**Finding the biaxial strain in the (110) plane at which SrHfO3 (P4/mbm) reaches a target volume per atom**

We want the biaxial strain in the (110) plane at which SrHfO3 (P4/mbm) has a volume per atom of 12.71 Å³. A tolerance of 0.04 Å³ is allowed. The runs use PBEsol in the unnamed plane-wave code. The available settings are -4.5, -3, -1.5 and 0 %. No other values can be run.

At 0 %, the first run gives 13.54 Å³. So far the value is too high. Physics helps here: stretching a crystal usually gives it more volume. The next run therefore uses -1.5 % and gives 13.24 Å³. From the last two runs, a linear estimate gives about -4.2 %. The closest setting we can use is -4.5 %. This gives 12.69 Å³. This meets the target of 12.71 Å³. The search took three runs.